We need the share of Mg replaced by Zn that brings the refractive index of MgO (rock salt) to 1.79, within 0.03. Runs are made with PBE in VASP. Runs are possible at 0, 25, 50, 75 and 100 % only.

We begin at 25 % and get 1.93. The value is above target. To find the direction, we run at 75 %. Result: 2.22.

A linear estimate puts the target near 1 %. The run at 0 %, the nearest available, gives 1.78. This falls within the tolerance, and the search is done.